This search targets a lattice parameter a of 4.791 Å, within 0.002 Å, for SrMg2Bi2 (P-3m1). The variable is the share of Bi replaced by Sn, and PBEsol calculations in VASP 6.6.1 supply each value. Runs are available at 0, 8.33, 16.67 and 25 % and at no other settings.

A first run at 16.67 % returns 4.772 Å. This is too low, and a single run does not show which way to go, so a second run follows at 0 %. It gives 4.792 Å. The value now falls within the tolerance, which ends the search after two runs. The runs, interpolated, give exactly 4.791 Å at about 0.83 %.